Among 12 crystals that contain silicon, we look for one whose band gap equals 1.61 eV, within 0.05 eV, calculating one candidate after another with B3PW91 in PySCF 2.15.1. The crystal structures come from a prior relaxation with PBEsol.

We already know the mean atomic mass of each candidate. The values follow.

```
candidate  structure  mean atomic mass (u)
SiGe3          P-6m2                  61.5
SiGe3          P-4m2                  61.5
SiPbS4           I-4                  60.6
Li2SiN2       I4/mmm                  14.0
Si3Ge            R3m                  39.2
Si7Sn             Pm                  39.4
Si2Ge          P-3m1                  42.9
SiO2          rutile                  20.0
SiGe3           P3m1                  61.5
Si2Sn          P-3m1                  58.3
Si3Ge3Sn2       P3m1                  67.4
Si3Ge5         P-43m                  55.9
```

Earlier results for crystals that contain silicon show that those with a higher mean atomic mass mostly have a smaller band gap. This guides the choice of the next candidate. The first candidate is SiO2, with a band gap of 7.53 eV. Too high, so we turn to Si3Ge3Sn2, whose mean atomic mass of 67.4 u is higher. It gives 0.00 eV. A linear estimate from the last two results points to a mean atomic mass near 57.3 u. The closest remaining candidate is Si2Sn, at 58.3 u, and it yields 0.89 eV. The last two results suggest, by a linear estimate, a mean atomic mass of about 50.9 u, so the next candidate is Si3Ge5 (55.9 u). Its result is 1.43 eV. Too low, so we turn to Si2Ge, whose mean atomic mass of 42.9 u is lower. It gives 1.58 eV. The search therefore ends with this crystal as the one sought.